Which of 8 crystals of space group C2 comes to a minimum direct gap of 2.45 eV, within 0.09 eV, was determined through successive SCAN calculations in GPAW, one candidate per run. The atomic positions and cell shapes had been optimized beforehand with r2SCAN. Each candidate's mean atomic mass, which is known in advance, appears in the following table.

| candidate | mean atomic mass (u) |
|---|---|
| Mg2SiSnN4 | 31 |
| Si2GeO6 | 25 |
| Na2Al2SeS3 | 34 |
| Si11Ge | 32 |
| MgGe3O7 | 32 |
| Al2Au2SeS3 | 78 |
| Al2Ag2SeS3 | 56 |
| Ti2GeO6 | 29 |

For crystals of space group C2, earlier calculations indicate that the minimum direct gap is mostly smaller where the mean atomic mass is higher. The search made use of this.

1. The search begins with Ti2GeO6, which gives 4.40 eV.
2. As the value is above the target, Al2Ag2SeS3 is chosen next for its higher mean atomic mass of 56 u, and it gives 2.23 eV.
3. As the value is below the target, Na2Al2SeS3 is chosen next for its lower mean atomic mass of 34 u, and it gives 4.02 eV.

The search ended without a match. Taken together, the results and the rule that guided the search place the sought crystal at a mean atomic mass between 34 u and 56 u, yet none of the remaining candidates falls within that interval. The closest value obtained was that of Al2Ag2SeS3, at 2.23 eV.